Task: find the biaxial strain in the (001) plane at which the strain normal to the plane of Ge (diamond) reaches -1.4 %, within 0.2 %. Calculations use PBEsol in Quantum ESPRESSO 7.5. No settings other than -2, -1, +1 and +2 % can be run.

At -2 %, the first calculation yields 1.5 %. Status: the value is too high. It is known that a crystal that is stretched in a plane usually gets thinner across it. Setting -1 % lies on the side this indicates, and its result is 0.8 %.

The last two runs, joined by a straight line, point to roughly +2.1 %. Run at +2 %: -1.5 %. This agrees with the target within tolerance, which ends the search.